Target: a mean nearest-neighbour distance of 1.7277 Å for Sc2SiGeO7 (Cm), give or take 0.0007 Å. The setting to find is the biaxial strain in the (001) plane. Calculations are done with rigid-ion Morse in LAMMPS 22 Jul 2025. The available settings are -3, -1.5, 0, +1.5 and +3 %. There are no runs at any other setting.

We start at 0 %. That gives 1.7312 Å. The value so far is too high. Since stretching a crystal usually moves its atoms apart, the next setting to try is -3 %, on the side that this points to. It gives 1.7253 Å. A linear estimate from the last two runs gives about -1.8 %. The closest available setting is -1.5 %, and it gives 1.7280 Å. That meets the target of 1.7277 Å within the tolerance, which ends the search.